**Matching a wanted maximum zone-centre phonon frequency without LO shift within crystals of space group Pm**

Target: a maximum zone-centre phonon frequency without LO shift of 228 cm⁻¹ within 20 cm⁻¹, among 12 crystals of space group Pm. Each candidate is calculated in turn with PET-MAD-S 1.6 in UPET. The volume per atom of each candidate is known from earlier calculations:

| candidate | volume per atom (Å³) |
|---|---|
| HfTi7Si8 | 15.104 |
| Si2GeSn | 24.223 |
| Al7GaP8 | 20.563 |
| TaNbP2O10 | 12.250 |
| Al2InSbAs4 | 26.516 |
| AlGa3In4AsN7 | 14.356 |
| HfNb3Si2Ge2 | 16.273 |
| Al4PN3 | 12.497 |
| Pt4Si3Ge | 15.472 |
| ZrPd3Si3Ge | 15.816 |
| In8Sb3As5 | 30.766 |
| GaIn3SbP3 | 26.431 |

Among crystals of space group Pm, those with a larger volume per atom have mostly had a lower maximum zone-centre phonon frequency without LO shift in earlier results, and the choice of candidates follows this. The search starts with Al2InSbAs4, whose maximum zone-centre phonon frequency without LO shift comes out as 372 cm⁻¹. The result is too high, so In8Sb3As5 follows, with a larger volume per atom of 30.766 Å³. It yields 214 cm⁻¹. In8Sb3As5 gives 214 cm⁻¹, which meets the target of 228 cm⁻¹, after two runs.